Picking one of the crystals that contain zinc by its formation energy

Among 11 crystals that contain zinc, we want one whose formation energy is −2.5524 eV/atom, within 0.0900 eV/atom. The formation energy comes from WC calculations in SIESTA 5.4.2, one crystal at a time. Earlier calculations provide one more number per candidate, the volume per atom. See the table.

\begin{tabular}{lr}
\hline
candidate & volume per atom (Å³) \\
\hline
Zn2SeS (R-3m) & 17.356 \\
ScZn2Al2InO8 (Pm) & 11.092 \\
CaZnO2 (Pmmn) & 11.547 \\
Zn2Si (antifluorite) & 16.441 \\
ZnIn3Pt2 (R3m) & 20.704 \\
ZnS (NiAs type) & 16.400 \\
Zn4CdSnO6 (R3) & 13.109 \\
Zn2Cd3Te5 (R3m) & 32.062 \\
Mn3Zn4Ni (Cmmm) & 12.502 \\
ZnHgSeS (P3m1) & 24.538 \\
Mg2ZnPd (Heusler) & 16.254 \\
\hline
\end{tabular}

This rule holds for crystals that contain zinc in earlier results: if the volume per atom is larger, the formation energy is mostly higher too. It guides the search.

1. First we calculate Zn4CdSnO6. Its formation energy is −1.4478 eV/atom.
2. Too high. We move to a smaller volume per atom and choose ScZn2Al2InO8, whose volume per atom is 11.092 Å³. The result is −2.5043 eV/atom.

This value is close enough to −2.5524 eV/atom. We have found our crystal.